Target: a mean nearest-neighbour distance of 1.8834 Å for SiC (R3m), to within 0.0006 Å. Variable: strain along [0001] under uniaxial stress. Calculations: Tersoff, LAMMPS. Calculations are available only at 0, +1.5, +3 and +4.5 %.

The first run, at 0 %, gives 1.8711 Å. It is known that stretching a crystal usually moves its atoms apart. As the value so far is too low, the search continued with +3 %. The result was 1.8792 Å. By a linear estimate from the two latest runs, the target lies at about +4.6 %. The run is made at +4.5 %, the nearest possible setting, and gives 1.8833 Å. This satisfies the tolerance for the target value 1.8834 Å, and the search ends after three runs.

Below, each run described above appears in the order it was made.

| strain (%) | mean nearest-neighbour distance (Å) |
|---|---|
| 0 | 1.8711 |
| 3 | 1.8792 |
| 4.5 | 1.8833 |